Selection of a crystal by effective hole mass from crystals that contain lithium

The task was to identify which of 8 crystals that contain lithium has an effective hole mass of 1.553 mₑ within 0.050 mₑ. The effective hole mass was computed successively for individual candidates with PBE+D3(BJ) in VASP. Prior to these calculations, the geometries were relaxed with PBE. As a starting point, the table below lists the band gap of each candidate as obtained in earlier calculations.

| candidate | structure | band gap (eV) |
|---|---|---|
| SrLi8MgB4O12 | P2/m | 4.56 |
| NaLiSeS | P3m1 | 0.65 |
| Na2Li2Se3S | P3m1 | 0.48 |
| NaLiS2 | P3m1 | 1.16 |
| BaSrLi8B4O12 | Cmmm | 4.07 |
| LiAgF2 | R-3m | 1.87 |
| Na2Li2SeS3 | P3m1 | 0.89 |
| NaLiSe2 | P3m1 | 0.33 |

For crystals that contain lithium, earlier results indicate that the effective hole mass is mostly larger where the band gap is larger. The search made use of this relation.

The first candidate, SrLi8MgB4O12, gives an effective hole mass of 5.518 mₑ.

Since the result is too high, NaLiSe2, whose band gap is smaller at 0.33 eV, was calculated next, giving 1.001 mₑ.

Linear estimation from the two most recent results points to a band gap of about 0.85 eV. Among the remaining crystals, Na2Li2SeS3, with 0.89 eV, is closest and gave 1.421 mₑ.

Fitting a straight line to the last two points, the target corresponds to a band gap near 1.07 eV. NaLiS2, at 1.16 eV, is the nearest candidate left and yields 1.562 mₑ.

This agrees with the target of 1.553 mₑ within the tolerance, so this crystal is the one sought, identified after four runs.